Exercise: searching crystals of space group R3m for a wanted volume per atom

The task is to find, among 13 crystals of space group R3m, a crystal whose volume per atom is 10.49 Å³. A deviation of 0.80 Å³ is allowed. The calculations use PBEsol in VASP 6.6.1, one crystal after another.

Each candidate comes with a known mean atomic mass, shown in the table.

```
candidate  mean atomic mass (u)
GePb3C4                   92.78
ZrTiW3C5                  75.07
Zn2TeSe                   84.33
SrTiNi2P2                 52.47
Li2V3MnO8                 24.97
MnCdSeS                   69.59
MgGeSb2                   85.11
GaB4Sb2N3                 39.85
Sc4GaN5                   31.96
Cd3HgSe3S                100.85
MgZr2PbO6                 50.99
In2SbP                    95.59
Ga2Cd3O6                  52.06
```

What do earlier results tell us? For crystals of space group R3m, the volume per atom is mostly larger when the mean atomic mass is higher. We pick candidates with this in mind.

The search begins with Sc4GaN5, which gives 13.68 Å³. Too high. We move to a lower mean atomic mass and choose Li2V3MnO8 (24.97 u). This gives 9.88 Å³. This is the crystal sought. We found it after two runs.